For MnCdAsCl (R3m), we search for the biaxial strain in the (10-10) plane that yields a density of 4.118 g/cm³, allowing a deviation of 0.006 g/cm³. Each trial is a calculation with PBE in VASP 6.6.1. The settings available for the runs are limited to -2, -1, 0, +1 and +2 %.

The search opens with a run at 0 %, and the result is 4.168 g/cm³. The result up to this point is too high. It is known that stretching a crystal usually lowers its density, so the setting has to be shifted accordingly, and with +2 % the calculation gives 4.104 g/cm³. The target lies between the results at 0 % and +2 %, so the next run is at +1 %, between the two. It gives 4.135 g/cm³. No available setting reaches the target. The two neighbouring settings +1 % and +2 % bracket 4.118 g/cm³, yet both results miss it by more than the tolerance. Of these, +2 % comes closest with 4.104 g/cm³, and a linear interpolation places the target at about +1.5 %.